# Biaxial strain in the (010) plane and the mean nearest-neighbour distance of HfTa2Si6 (C222)

Calculations with PBE in VASP were run to find the biaxial strain in the (010) plane that brings the mean nearest-neighbour distance of HfTa2Si6 (C222) to 2.6346 Å, within 0.0020 Å. For this search, the permitted settings are 0, +0.8, +1.6 and +2.4 % and no others.

The first run, at 0 %, gives 2.6037 Å. It is known that stretching a crystal usually moves its atoms apart. As the current value is too low, the next setting is +1.6 %, and it gives 2.6251 Å. Drawing a straight line through the last two results puts the target near +2.31 %, so the next run is at +2.4 %. It gives 2.6349 Å. The target of 2.6346 Å is met within the tolerance, and no further runs are needed.

In the table that follows, each run is given in the order in which it was performed.

```json
[
  {"strain (%)": 0, "mean nearest-neighbour distance (Å)": 2.6037},
  {"strain (%)": 1.6, "mean nearest-neighbour distance (Å)": 2.6251},
  {"strain (%)": 2.4, "mean nearest-neighbour distance (Å)": 2.6349}
]
```